**Determination of the biaxial strain in the (010) plane at which BN (Fmm2) attains a prescribed minimum direct gap**

Calculations with LDA, performed with ABINIT, are used to establish at which biaxial strain in the (010) plane the minimum direct gap of BN (Fmm2) comes to 4.54 eV within 0.01 eV. The settings open to calculation are restricted to -3.6, -2.4, -1.2 and 0 %.

The first run, at 0 %, gives 4.45 eV. A value that is too low was obtained in the first run, which used the end point of the range of settings. The remaining settings all lie on one side of it, and −1.2 % is taken next. It gives 4.54 eV. At −1.2 %, a value of 4.54 eV is obtained, which meets the target. In all, two runs were required.